Using SevenNet 0.13.0 and SevenNet-l3i5, we search for the biaxial strain in the (001) plane at which RuTeS (Cm) reaches a strain normal to the plane of −2.6 % within 0.3 %. Calculations are available only at the following settings: -2, -1, +1 and +2 %.

We begin at −2 % and obtain 2.7 %.

Physics tells us that a crystal that is stretched in a plane usually gets thinner across it. With the current value too high, the search moves to +1 %, which gives −1.4 %.

A straight line through the last two runs reaches the target at about +1.9 %. The nearest available setting is +2 %, which gives −2.7 %.

Here the result meets the target within the tolerance, and the search is complete after three runs.